Finding the share of P replaced by As at which La2Be3P4 (P-6m2) reaches a target formation energy

Target: a formation energy of -0.63 eV/atom for La2Be3P4 (P-6m2), within 0.01 eV/atom. Setting to vary: share of P replaced by As. Each value is calculated with PBE in VASP. The setting is limited to a fixed set. It can take 0, 25, 50, 75 and 100 %, and nothing in between.

Starting at 100 % gives -0.59 eV/atom.

The first run used the setting at one end of the range, and its value came out too high. Only settings on one side remain, so 50 % is next. It gives -0.63 eV/atom.

Close enough. The search stops after two runs.